At which biaxial strain in the (001) plane does the volume per atom of LaMg (CsCl type) reach 31.1 Å³, within 0.1 Å³? This is answered here by calculations with PBE in the unnamed plane-wave code. For this question, results exist at -3, -2, -1 and 0 % only.

A first calculation at -2 % yields 30.6 Å³. The value so far is too low. Since stretching a crystal usually gives it more volume, the next setting to try is 0 %, which gives 31.1 Å³. With 31.1 Å³ at 0 %, the target is met, and we stop after two runs.